Step by step: choosing the strain along [001] under uniaxial stress for a wanted band gap in RbGeI2Br (Cm)

We searched for the strain along [001] under uniaxial stress at which RbGeI2Br (Cm) had a band gap of 2.21 eV, allowing a deviation of 0.02 eV. All runs used PBE0 in VASP 6.6.1. As a first step, done beforehand, the crystal structures had been relaxed with PBEsol. We could only run calculations at 0, +1.2, +2.4 and +3.6 %, so we limited the search to these settings.

Our first run was at +2.4 %. It gave 2.16 eV. That was too low. To learn which way the value changed, we ran a second calculation at +1.2 %, which gave 2.10 eV. A linear estimate from the last two runs put the target near +3.4 %. We used +3.6 %, the closest setting we could take, and obtained 2.24 eV. The results for +2.4 % and +3.6 % lay on either side of the target of 2.21 eV, but each was outside the tolerance. Because +2.4 % and +3.6 % were adjacent settings, the search stopped here. The nearest result came from +3.6 %, at 2.24 eV. Interpolating linearly, we found that the target would be met at about +3.1 %.